Using AM05 in Elk 10.4.9, we work through 8 crystals that contain arsenic, one at a time, in search of a band gap of 1.34 eV within 0.05 eV. The crystal structures come from an earlier relaxation with PBE.

The mean atomic mass of each candidate is already known and appears in the following table.

```
candidate           mean atomic mass (u)
Hg2AsF (P-6m2)                     123.8
AlBSbAs (R3m)                       58.6
GaAlAs2 (P-4m2)                     61.6
BAs (zinc blende)                   42.9
InBSbAs (Pmm2)                      80.6
InAs (zinc blende)                  94.9
Al4AsP3 (P-4m2)                     34.5
Al2AsP (R3m)                        40.0
```

Earlier results for crystals that contain arsenic show that those with a higher mean atomic mass mostly have a smaller band gap. This guides the choice of candidates.

1. The search starts at GaAlAs2, whose band gap is 0.80 eV.
2. This is too low, so we turn to a crystal with a lower mean atomic mass: Al4AsP3, with 34.5 u, which gives 1.36 eV.

With this value within the tolerance, the search has found its crystal after two runs.